Here we search for the biaxial strain in the (0001) plane that gives Si7GeC8 (R3m) a density of 3.502 g/cm³, within 0.008 g/cm³, using r2SCAN in the unnamed plane-wave code. Only the settings -0.8, 0, +0.8 and +1.6 % are available for runs.

The search begins at 0 %, which gives 3.602 g/cm³. Because stretching a crystal usually lowers its density, a value that is too high points to +0.8 %. That run gives 3.550 g/cm³. A linear estimate from the last two runs points to about +1.54 %, so we run at +1.6 %, the closest setting, and get 3.499 g/cm³. The result is within the tolerance, so no more runs are needed. The search took three runs.